We search 12 crystals that contain tungsten for one with an effective hole mass of 1.013 mₑ to within 0.010 mₑ. Candidates are calculated one after another using r2SCAN+rVV10 in VASP. The geometries were taken from a preceding relaxation with PBE+D3(BJ).

The table below lists the minimum direct gap of the candidates, as obtained in earlier calculations.

| candidate | structure | minimum direct gap (eV) |
|---|---|---|
| W2MoSe2S4 | Cm | 1.546 |
| W4Se5S3 | Pm | 1.304 |
| WMoTeSe3 | Pmn2_1 | 1.028 |
| WMoTe2Se2 | P3m1 | 1.295 |
| WMo3S8 | Imm2 | 1.632 |
| WSeS | P6_3mc | 1.843 |
| W2Se3S | P3m1 | 1.425 |
| W4Te3S5 | Pm | 1.280 |
| WMoO4 | Cm | 1.530 |
| W2TeS3 | Pmc2_1 | 1.350 |
| W3MoSe4S4 | Pm | 1.329 |
| WMoS4 | R3m | 1.683 |

For crystals that contain tungsten, earlier results indicate that the effective hole mass is mostly smaller when the minimum direct gap is larger. The search makes use of this.

We start with WMoTe2Se2, which gives 0.955 mₑ. The result lies below the target. Moving to a smaller minimum direct gap, we calculate W4Te3S5 (minimum direct gap 1.280 eV) and find 0.743 mₑ. Against the expected trend, W4Te3S5 moves the result away from the target, which shows that the minimum direct gap is not all that counts. We continue the search. With the result below the target, we continue with WMoTeSe3, whose minimum direct gap is smaller at 1.028 eV. It gives 1.007 mₑ. With this result, the crystal sought has been found, after three runs in total.